Finding the biaxial strain in the (001) plane at which ZrH (P4_2/mmc) reaches a target maximum zone-centre phonon frequency without LO shift

For ZrH (P4_2/mmc), the question was which biaxial strain in the (001) plane would bring the maximum zone-centre phonon frequency without LO shift to 1437 cm⁻¹, within 3 cm⁻¹. Runs with PET-MAD-S 1.6 in UPET 0.3.1 were made to settle it. Only -0.8, 0, +0.8 and +1.6 % were open to calculation, so the answer had to be chosen from among these values.

A first run was made at -0.8 %. It gave 1460 cm⁻¹. With the first run at the end of the available range and its result too high, every remaining candidate lay on one side. We took +0.8 % next and obtained 1420 cm⁻¹.

According to a straight line through the two latest points, the target lay near +0.12 %. A run at 0 %, as close to this as possible, gave 1438 cm⁻¹. With the result inside the tolerance around the target of 1437 cm⁻¹, the search finished after three runs.